**A search over pressure for a target density of La4InSi4Sn (P4/m)**

We determine the pressure for which the density of La4InSi4Sn (P4/m) equals 6.585 g/cm³ within 0.030 g/cm³, and we do so by running PET-OMAD-S calculations in UPET. The calculations are possible at 0, 1.5, 3, 4.5 and 6 GPa and at no other setting.

We begin with a run at 1.5 GPa, which gives 6.333 g/cm³.
The current value is too low, and pressure raises the density. The next setting is therefore 3 GPa. It returns 6.465 g/cm³.
Drawing a straight line through the last two results, we place the target at about 4.4 GPa. At 4.5 GPa, the nearest setting we can use, the result is 6.591 g/cm³.
This lies within the tolerance of the target, so the search ends after three runs.